Worked example: the pressure at which Ga3AsP2 (P3m1) reaches a given lattice parameter a

We wish to know the pressure at which the lattice parameter a of Ga3AsP2 (P3m1) comes to 3.838 Å, give or take 0.006 Å. Calculations with PET-MAD-S 1.6, carried out in UPET 0.3.1, will settle the question. The settings at which a run can be made are 0, 2, 4, 6 and 8 GPa, and none besides.

A first calculation at 2 GPa yields 3.870 Å. As the current value is too high and pressure usually shortens the lattice parameters, the search moves to 4 GPa. This gives 3.840 Å. That result is close enough to the target of 3.838 Å, and the search ends after two runs.